# Biaxial strain in its plane needed for a target band gap of SnSe (single layer)

The question is at which biaxial strain in its plane the band gap of SnSe (single layer) comes to 0.82 eV, within 0.02 eV. The runs use PBE in VASP. Only the settings -2, -1, 0, +1 and +2 % can be computed.

At +2 %, the first run gives 1.18 eV. The value from the first run is too high. That run used an extreme setting, so only one direction is left. We take 0 % next. The result is 0.99 eV.

A linear estimate from the last two runs gives about -1.8 %. The run is made at -2 %, the nearest setting. Result: 0.70 eV. Drawing a straight line through the last two results points to about -1.2 %. The next run is at -1 %, the nearest possible. It gives 0.83 eV. This matches 0.82 eV within the tolerance. The search stops after four runs.